Which of 10 crystals of four elements has an effective hole mass of 0.43 mₑ, within 0.05 mₑ? This is answered by calculating the effective hole mass of one candidate at a time, with PBEsol+U in VASP.

Earlier calculations give the band gap for every candidate, as shown in the following table.

```
candidate    structure  band gap (eV)
Mg2ZnHgS4        I-42m          1.780
Ba3MgP2O        P4/mmm          0.455
ZnAlPSe            R3m          2.029
HfSi2SnO8         Immm          2.503
Mg2ZnCdTe4        P3m1          1.167
Mg4CdSe4S         Imm2          2.047
ZnSnAsP     I2_12_12_1          0.514
TiZnSb2S6           R3          0.686
NaTi2BiO6           R3          2.691
TiCdSb2S6           R3          0.757
```

Within crystals of four elements, previous results show a link between the two properties: a larger band gap mostly means a larger effective hole mass. The next candidate is chosen with this in mind.

The first candidate is Mg2ZnCdTe4, and its effective hole mass comes out as 0.31 mₑ.

That is below the target. The next candidate therefore has a larger band gap: Mg2ZnHgS4, at 1.780 eV, which gives 0.46 mₑ.

This is the crystal that was looked for, found after two runs.